# Search over biaxial strain in the (100) plane for a given band gap in MgZnCl4 (C2/m)

The aim is to find the biaxial strain in the (100) plane at which the band gap of MgZnCl4 (C2/m) comes to 3.91 eV, within 0.02 eV, using LDA calculations in CP2K 2026.2. Before these calculations, all structures were relaxed with PBE+D3(BJ). Calculations can be carried out only at the following settings: 0, +1.2, +2.4 and +3.6 %.

Starting at 0 %, the result is 4.11 eV.

With the first run at the end of the available range and its result too high, all remaining candidates lie on one side. +2.4 % is tried next and gives 3.92 eV. This meets the target of 3.91 eV within the tolerance, and no further runs are needed after two runs.